Target: a mean nearest-neighbour distance of 2.7870 Å, within 0.0300 Å, among 10 crystals of three elements. Method: PBE+D3(BJ) in VASP 6.6.1, one candidate per run. The mean atomic mass of each candidate is already known and is listed below.

| candidate | mean atomic mass (u) |
|---|---|
| ZnGeN2 (P-6m2) | 41.5 |
| Hf2Se3S (P3m1) | 104.3 |
| Hg2PI (P3m1) | 139.8 |
| WMoTe4 (Cm) | 131.7 |
| HgPbSe2 (P-6m2) | 141.4 |
| MgZn3O4 (P3m1) | 35.6 |
| Sn4Se7S (P3m1) | 88.3 |
| LiTi3O6 (P-3m1) | 24.7 |
| WPI (P-6m2) | 113.9 |
| AgInTe2 (P-4m2) | 119.5 |

The choice of candidates is guided by a trend seen in earlier results for crystals of three elements: where the mean atomic mass is higher, the mean nearest-neighbour distance is mostly larger as well.

The first candidate is Hf2Se3S, with a mean nearest-neighbour distance of 2.6224 Å. The value is too low, so the search turns to a higher mean atomic mass: AgInTe2, at 119.5 u, gives 2.7718 Å. The result matches the target of 2.7870 Å within the tolerance, and this crystal is the one sought. The search ends after two runs.